We want to know at what share of Mo replaced by Hf the mean nearest-neighbour distance of WMo3Se3S5 (Pm) comes to 2.506 Å, give or take 0.009 Å. To find out, we run PBE+D3(BJ) in the unnamed plane-wave code. Calculations are limited to this set: 0, 33.3, 66.7 and 100 %.

At 100 %, our first calculation gives 2.526 Å. The first run used the setting at one end of the range, and its result was already too high. That leaves only the settings on one side, so the next run uses 33.3 %, which gives 2.454 Å. From the last two runs, a linear estimate puts the target at roughly 81 %. We run at 66.7 %, as close as we can get, and obtain 2.483 Å. The target of 2.506 Å lies between the results for the neighbouring settings 66.7 % and 100 %, but neither result is within the tolerance. The closer of the two is 100 %, with 2.526 Å. A straight line between the two results reaches 2.506 Å at about 85 %.

For reference, here are all of the runs in the order they were carried out.

| share replaced (%) | mean nearest-neighbour distance (Å) |
|---|---|
| 100 | 2.526 |
| 33.3 | 2.454 |
| 66.7 | 2.483 |